**Sr2HfRuO6 (C2/m): in-plane stress as a function of biaxial strain in the (100) plane**

The aim was to find the biaxial strain in the (100) plane at which the in-plane stress of Sr2HfRuO6 (C2/m) reached −8.8 GPa, within 0.8 GPa. This was determined by calculations with PBE in Quantum ESPRESSO. No settings other than -2, -1, +1 and +2 % could be used for the runs.

At +1 %, the initial calculation yielded 3.6 GPa.

The current value was too high, and because more stretching needs more tensile stress, the search turned to the side this implied. At −2 % the result was −8.4 GPa.

As this was within the tolerance, the search stopped at that point.